Calculations at the PBE level in SIESTA are used here to find at which biaxial strain in the (111) plane the Fermi velocity of Ca3In (Fm-3m) equals 4.531 ×10⁵ m/s, within 0.006 ×10⁵ m/s. Runs are possible only at the following settings: -0.75, 0, +0.75 and +1.5 %.

The first run, at 0 %, gives 4.444 ×10⁵ m/s.

As the value is below the target and the direction is not yet known, a run at +0.75 % follows. The result is 4.487 ×10⁵ m/s.

The linear estimate through the last two points is about +1.52 %. At +1.5 %, the nearest setting available, the result is 4.530 ×10⁵ m/s.

This lies within the tolerance, so the search ends here.